Candidates are calculated one after another until one has a volume per atom of 12.5 Å³, within 0.3 Å³. The pool holds 15 crystals that contain iron. The method is PBE in VASP. Already known for all candidates is the mean atomic mass. It appears in the table.

| candidate | mean atomic mass (u) |
|---|---|
| CdFe5O8 (F-43m) | 37.12 |
| FeHSe2 (Pnnm) | 53.70 |
| FeCoNiPt (R3m) | 92.14 |
| InFeCo2 (Heusler) | 72.13 |
| Ti3FeCo8 (P6_3mc) | 55.91 |
| FeNiIr2C2 (P-62m) | 87.17 |
| Ca2FeSbO6 (P4/mmm) | 35.38 |
| Hf9Fe3WP (P6_3/mmc) | 142.05 |
| Fe4Te3S (I4mm) | 79.78 |
| VFeCoSi2 (Pbcm) | 44.38 |
| Fe6Ni5Pt (P4/mmm) | 68.63 |
| LuFeB3P (Pbam) | 49.04 |
| Fe2Co3Au3 (P-4m2) | 109.92 |
| Ca2ZrFeO6 (Fm-3m) | 32.32 |
| Fe4BiP (P4mm) | 77.22 |

This search draws on earlier results for crystals that contain iron. In those, the volume per atom was mostly larger when the mean atomic mass was higher. The next candidate is chosen accordingly.

For Fe2Co3Au3, the first candidate, the volume per atom is 13.9 Å³. The value is too high. The search moves to a lower mean atomic mass. For FeCoNiPt, with 92.14 u, the result is 12.6 Å³. This crystal is the one that was looked for.